The thickness of a film with (110) faces at which CdS (zinc blende) has an electron affinity of 4.863 eV (tolerance 0.030 eV) is determined from a series of LDA calculations with GPAW. The crystal structures were relaxed beforehand with PBE. Calculations are available only at 4.2, 6.3, 8.4 and 10.5 Å.

The first run, at 6.3 Å, gives 4.575 eV.

Too low, and with a single point the direction is undetermined. A second run at 8.4 Å yields 4.765 eV.

The value moved toward the target without reaching it, so the setting is taken further, to 10.5 Å. Result: 4.843 eV.

This satisfies the tolerance for the target value 4.863 eV, and the search ends after three runs.